Which of these 10 crystals of space group Cm comes to a band gap of 2.790 eV, within 0.060 eV? Each is calculated in turn with PBEsol using Quantum ESPRESSO 7.5. All structures were taken after a relaxation with PBE.

For every candidate, the mean atomic mass is known in advance:

| candidate | mean atomic mass (u) |
|---|---|
| AlGaIn2Se6 | 80.02 |
| ZrNb2WN4 | 64.61 |
| Ta5WC2N4 | 97.39 |
| ScGaInN3 | 45.25 |
| Ta5NbN6 | 90.14 |
| HfTi3O8 | 37.51 |
| Ga4SbAs5 | 77.53 |
| Si2GeSn3C6 | 46.42 |
| Sc3GaInN5 | 38.94 |
| Al2SbP | 51.67 |

Earlier results for crystals of space group Cm show that those with a higher mean atomic mass mostly have a smaller band gap. This guides the choice among the candidates.

The calculation for Sc3GaInN5, the first candidate, gives 1.026 eV.

To raise the result, we choose HfTi3O8, whose mean atomic mass of 37.51 u is lower. The calculation gives 2.762 eV.

This crystal is therefore the one sought, and the search ends after two runs.